Finding a wanted effective hole mass among crystals that contain selenium

In this section I look among 14 crystals that contain selenium for one whose effective hole mass is 0.513 mₑ, to within 0.040 mₑ. Each candidate was calculated in turn with SCAN, using VASP. I did not relax the structures with the method used for the properties but beforehand, with PBE. Earlier calculations provide the band gap of every candidate, and I collect them here.

| candidate | structure | band gap (eV) |
|---|---|---|
| KSbSe2 | P2/c | 1.283 |
| AlAgSeS | Cc | 1.911 |
| ZnCdSeS | Cm | 1.399 |
| MgMnSe2 | P-3m1 | 1.171 |
| Mg4TeSe3 | P-43m | 2.623 |
| Mg6ZnSnSe8 | C2/m | 0.584 |
| Ge4Te3Se | R3m | 0.379 |
| NaLiSe | half-Heusler | 3.084 |
| CrAgSeS | R3m | 0.969 |
| Ge4TeSe3 | R3m | 0.388 |
| Ag2SeBr6 | Fm-3m | 1.369 |
| GeSn2Te2Se | P3m1 | 0.415 |
| MgPb2SeS2 | Immm | 0.772 |
| BeCd2HgSe4 | Pm | 0.738 |

Among crystals that contain selenium, a larger band gap has mostly gone together with a larger effective hole mass in earlier results, and I let this guide my choice. For MgPb2SeS2, the first candidate, I obtain 0.248 mₑ. Since the value falls short of the target, the next candidate should have a larger band gap. I chose Ag2SeBr6 (1.369 eV) and obtained 1.064 mₑ. From the last two results, a linear estimate gives a band gap of about 0.966 eV for the target. The candidate left with the closest band gap is CrAgSeS (0.969 eV), and it gives 0.530 mₑ. The calculation for CrAgSeS gives 0.530 mₑ, which satisfies the target. I needed three runs in all.